A crystal with a chosen ionisation energy among films with (001) faces

The question is which of 10 films with (001) faces has an ionisation energy of 3.163 eV, to within 0.200 eV. We answer it with PBE calculations in Quantum ESPRESSO, one candidate at a time. A relaxation with PBEsol provides the crystal structures used here. The table below lists the band gap of each candidate from earlier calculations.

```
candidate     crystal structure                   film  band gap (eV)
NaCl(001)             rock salt                  8.4 Å          5.077
Sn3S2O4(001)                  –  8 Å, S at the surface          0.865
ZnO(001)              rock salt                 17.1 Å          0.875
ZrHfO4(001)                   –  7 Å, O at the surface          3.707
TaNO(001)                P2_1/c                  7.7 Å          1.912
Ge(001)                 diamond       10.0 Å, H-capped          1.093
SiGeO4(001)             P-42_1m                  5.6 Å          2.883
ZrSiO4(001)                   –  8 Å, O at the surface          4.173
LuN(001)              rock salt                 11.7 Å          0.200
ScN(001)              rock salt                  4.5 Å          0.477
```

Earlier results for films with (001) faces show that those with a larger band gap mostly have a higher ionisation energy, and this trend guides the choice among the candidates.

Starting with ZrSiO4(001), we find an ionisation energy of 7.383 eV. To bring the value down, we select LuN(001), whose band gap of 0.200 eV is smaller, and obtain 3.268 eV. This crystal meets the requirement, and no further candidates need checking.